We're looking among 12 crystals of space group P4/mmm for one with a maximum zone-centre phonon frequency without LO shift of 222.9 cm⁻¹, to within 20.0 cm⁻¹. We work through them one by one, using PBEsol in SIESTA 5.4.2. The table below collects the mean nearest-neighbour distance of the candidates, as found in earlier calculations.

```
candidate	mean nearest-neighbour distance (Å)
GaSb	3.19
AlSb	3.07
LiBi	3.17
Li3La	3.16
ZrTiN2	2.20
AgAuO	2.23
CaLiMg2	3.11
AlPt	2.66
TaAlSn2O6	2.07
Li2GaPTe	2.56
PtRu	2.70
NiCu6Pt	2.50
```

So to pick the next candidate, we lean on what earlier results show for crystals of space group P4/mmm: those with a larger mean nearest-neighbour distance mostly have a lower maximum zone-centre phonon frequency without LO shift. First up is Li2GaPTe: 440.3 cm⁻¹. Too high. Next is AlSb, whose mean nearest-neighbour distance is larger at 3.07 Å, and it gives 162.4 cm⁻¹. Since the result is below the target, we pick PtRu with its smaller mean nearest-neighbour distance of 2.70 Å. That gives 212.8 cm⁻¹. This crystal fits, and the search ends after three runs.